Finding a crystal with a given elastic constant C12 among crystals of space group R3m that contain chlorine

Which of 11 crystals of space group R3m that contain chlorine has an elastic constant C12 of 45 GPa, within 2 GPa? We calculate the elastic constant C12 with PET-OMat-S+D3(BJ) in UPET 0.3.1, one candidate at a time.

The table below lists the formation energy for each candidate, taken from earlier calculations.

```
candidate  formation energy (eV/atom)
NaAgCl2                        -1.249
LaNbN2Cl2                      -1.605
Zn2NCl                         -0.398
Mg2AsCl                        -0.867
Zr2BrN2Cl                      -1.980
Ti2BrN2Cl                      -1.611
Mg2PCl                         -0.912
LiAgCl2                        -1.302
LiYNCl                         -1.788
Hf2BrN2Cl                      -2.020
NiICl                          -0.604
```

We pick candidates with one trend in mind. In earlier results for crystals of space group R3m that contain chlorine, a higher formation energy mostly came with a lower elastic constant C12.

For LaNbN2Cl2, our first candidate, the calculation gives 76 GPa. We need a lower result, which points to a higher formation energy. Mg2AsCl, with -0.867 eV/atom, gives 44 GPa. That meets the target of 45 GPa within the tolerance, so this is the crystal we wanted.